Finding the biaxial strain in the (100) plane that gives MgZnO2 (Pmma) its target strain normal to the plane

The question for MgZnO2 (Pmma) is at which biaxial strain in the (100) plane its strain normal to the plane reaches −0.806 %, within 0.200 %. We are answering it with MACE-MPA-0+D3(BJ) calculations in MACE 0.3.16. For now, the set of settings we can run is limited to -2, -1, +1 and +2 %.

We started at +2 % and got −1.766 %. So far the result is too low. Since a crystal that is stretched in a plane usually gets thinner across it, we moved to −1 % next, and that gave 0.947 %.

A linear estimate from the last two runs points to about +0.9 %. The nearest available setting is +1 %, and it gives −0.915 %. This meets the target of −0.806 % within the tolerance, and the search is finished.